At which strain along [11-20] under uniaxial stress does the transverse strain of ZrSe2 (CdI2 type) reach 0.138 %, within 0.030 %? Calculations with PBE+D3(BJ) in GPAW answer this. Runs are possible at -1.6, -0.8, +0.8 and +1.6 %, and not at any setting in between.

The result of the first run, at -1.6 %, is 0.234 %. It is known that a crystal that is stretched in one direction usually shrinks across it. As the value obtained so far is too high, the search moves to -0.8 %, and the result there is 0.125 %. This is close enough to the target to fall within the tolerance, and the search finishes with two runs. Between the runs, the value would equal 0.138 % at roughly -0.895 %.